Sb (R-3m): finding the thickness of a film with (11-20) faces that gives a chosen work function

At what thickness of a film with (11-20) faces does the work function of Sb (R-3m) reach 4.290 eV, within 0.005 eV? Calculations with PBEsol in Quantum ESPRESSO answer this question. Runs are possible at 4.3, 8.7, 13 and 17.3 Å and at no other setting.

The first run, at 13 Å, gives 4.322 eV. This is too high. One run does not show which way to go, so a second run follows at 17.3 Å. It gives 4.382 eV. The last step went the wrong way. The next run is on the other side, at 8.7 Å, and gives 4.301 eV. The value moved toward the target without reaching it. We therefore go on to 4.3 Å, which yields 4.288 eV. This lies within the tolerance. The search ends here.